**Choice of the biaxial strain in the (11-20) plane for a prescribed mean nearest-neighbour distance of Ga2In3As5 (R3m)**

For Ga2In3As5 (R3m), the biaxial strain in the (11-20) plane required for a mean nearest-neighbour distance of 2.5370 Å within 0.0010 Å is located by successive r2SCAN runs in VASP. Calculations are available only at the following settings: -0.8, 0, +0.8 and +1.6 %.

Starting at +1.6 %, the calculation returns 2.5455 Å. The current value is too high. Since stretching a crystal usually moves its atoms apart, the next run uses 0 % and gives 2.5290 Å. Taking the last two results as linear gives about +0.78 % for the target. The nearest available setting is +0.8 %, with 2.5371 Å. The target of 2.5370 Å is thus reached within tolerance after three runs.